## Searching crystals of space group Imm2 for a wanted transverse speed of sound

Which of 15 crystals of space group Imm2 has a transverse speed of sound of 3.656 km/s, within 0.090 km/s? We calculate the transverse speed of sound with PET-MAD-S 1.6 in UPET 0.3.1, one candidate at a time.

Here is the volume per atom of each candidate, as found in earlier calculations.

```
candidate	volume per atom (Å³)
Au3Sn	19.4
AlGaTlP3	22.6
Al3In2Sb5	31.6
SrLaBi	35.9
Si2Ge3Pb	24.3
Si4GePb	23.7
AlGa6InSb6As2	28.2
Al5As2P3	21.4
TaNb5P6	15.9
In3AsP2	26.6
Mg3Se2S	25.1
ZrHf4C4N	12.5
Ge2SnC3	13.2
Ga3In2Sb5	31.3
NbMoN2	10.4
```

Earlier results for crystals of space group Imm2 show that those with a larger volume per atom mostly have a lower transverse speed of sound. We use this to guide the choice.

First up is Mg3Se2S, with a transverse speed of sound of 2.528 km/s. This is too low, so we go to a crystal with a smaller volume per atom. That is TaNb5P6, with 15.9 Å³. Its result is 3.708 km/s. So the search ends here, after two runs. This is the crystal we wanted.